The aim is to identify, among 12 crystals of space group C2/c, a crystal with a band gap of 3.404 eV within 0.100 eV, calculating the band gap of one candidate after another with PBE in VASP.

For each candidate the mean nearest-neighbour distance is already known from earlier calculations, and these values are collected in the following table.

| candidate | mean nearest-neighbour distance (Å) |
|---|---|
| AlAuO3 | 1.94 |
| TiSi2O6 | 1.66 |
| GaAuO3 | 1.99 |
| RbBiO2 | 2.30 |
| AuSbO4 | 1.98 |
| AuSbS2 | 2.38 |
| Si2GeO6 | 1.66 |
| InAuO3 | 2.05 |
| CdP2O6 | 1.61 |
| CaAl4O7 | 1.81 |
| CaAg2O2 | 2.12 |
| Ca3Sc2N4 | 2.24 |

Among crystals of space group C2/c, a larger mean nearest-neighbour distance has generally gone together with a smaller band gap in earlier results, which helps to decide which candidate to try.

Starting with Ca3Sc2N4, the calculation gives 2.271 eV.

Since the result lies below the target, the next candidate should have a smaller mean nearest-neighbour distance. The crystal AuSbO4, with 1.98 Å, gives 1.868 eV.

For AuSbO4 the result departed from the target against expectation, showing that the mean nearest-neighbour distance is only part of the picture. The search carries on from here. As the result is too low, the search moves to a smaller mean nearest-neighbour distance and takes CdP2O6 (1.61 Å), which comes out at 3.914 eV.

That is too high, so a crystal with a larger mean nearest-neighbour distance is chosen next: TiSi2O6, whose mean nearest-neighbour distance is 1.66 Å. It gives 3.377 eV.

This result lies within the tolerance, and the crystal is the one sought.